This search aims to find which of 8 crystals of three elements reaches a volume per atom of 30.1 Å³, to within 0.6 Å³. The calculations use PBE in VASP 6.6.1, one crystal after another. Each candidate comes with a known mean atomic mass, collected in the table below.

```
candidate	mean atomic mass (u)
GeCO4 (F-43m)	25
K2AuBi (F-43m)	121
Al2CuAg (Cm)	56
Sc5MnBi3 (P6_3/mcm)	101
Cd3Te2Se (P3m1)	112
ZnAl2Ni (P2_1/m)	45
Ca4Co4Si3 (C2/c)	44
Zr9V4Ni (P6_3/mmc)	77
```

Among crystals of three elements, the mean atomic mass and the volume per atom tend to rise together in earlier results, so a higher mean atomic mass points to a larger volume per atom. This helps decide where to look. First in line is Ca4Co4Si3, with a calculated volume per atom of 17.9 Å³. That is too low, so the next candidate should have a higher mean atomic mass: Sc5MnBi3, with 101 u. It gives 22.9 Å³. Since the value is below the target, the search moves to a crystal with a higher mean atomic mass, namely K2AuBi (121 u), which gives 30.1 Å³. This is within the tolerance of the target value, so this crystal is the answer.